The goal is the share of Sn replaced by C that brings the mean nearest-neighbour distance of Si3Sn (P3m1) to 2.146 Å, within 0.020 Å. We calculate with PBEsol in GPAW. The data set contains runs at 0, 25, 50, 75 and 100 % only.

Starting at 0 %, the calculation gives 2.418 Å. A value that is too high at the outermost setting leaves only one direction open. The search therefore tries 50 % next and obtains 2.160 Å. That meets the target: at 50 %, the result is 2.160 Å.